The search covers 15 crystals that contain antimony, with the aim of finding a volume per atom of 27.940 Å³ (tolerance 0.600 Å³). Candidates were calculated one after another with PBEsol in GPAW.

Known values of the mean atomic mass for the candidates are as follows.

| candidate | structure | mean atomic mass (u) |
|---|---|---|
| NbGe2SbO6 | Amm2 | 45.59 |
| BiSb | CsCl type | 165.37 |
| TiSb | NiAs type | 84.81 |
| AlGa2InSb4 | Cm | 96.04 |
| B3SbAs2 | P3m1 | 50.67 |
| BiSbS3 | C2 | 85.38 |
| Ag3SbTe4 | Pm-3m | 119.47 |
| Ga3Sb2As | Cc | 87.94 |
| Li3SbTe4 | Pm-3m | 81.62 |
| LiSbTe2 | R-3m | 95.97 |
| Sb3As4P | R3m | 86.99 |
| SrAg4BiSb | R3m | 121.41 |
| MgGeSbAs | I2_12_12_1 | 73.40 |
| CsCdSb | P4/nmm | 122.36 |
| Al3B2SbAs4 | Cm | 52.40 |

The choice of candidates relied on earlier results for crystals that contain antimony, in which the volume per atom is mostly larger where the mean atomic mass is higher.

1. For SrAg4BiSb, the first candidate, the calculated volume per atom is 23.049 Å³.
2. Too low. Moving to a higher mean atomic mass, the next candidate is BiSb (165.37 u), which yields 28.003 Å³.

This crystal meets the criterion, and the search stops here.